# Which biaxial strain in the (110) plane gives CuCl (zinc blende) the wanted strain normal to the plane

The strain normal to the plane of CuCl (zinc blende) is to be brought to 1.9 % (tolerance 0.2 %) by varying the biaxial strain in the (110) plane. Each run uses PBE in VASP. The calculations can be done at -1.5, -0.75, +0.75 and +1.5 % and at no other settings.

At +1.5 % the first run gives -1.8 %. The value is too low. A crystal that is stretched in a plane usually gets thinner across it, so the search moves to +0.75 %, which gives -0.9 %. From a linear estimate through the last two points, the target lies at about -1.58 %. The nearest setting available is -1.5 %, which gives 1.8 %. That meets the target 1.9 % within tolerance. Search stopped after three runs.

The table gives every run in order of execution.

| strain (%) | normal strain (%) |
|---|---|
| 1.5 | -1.8 |
| 0.75 | -0.9 |
| -1.5 | 1.8 |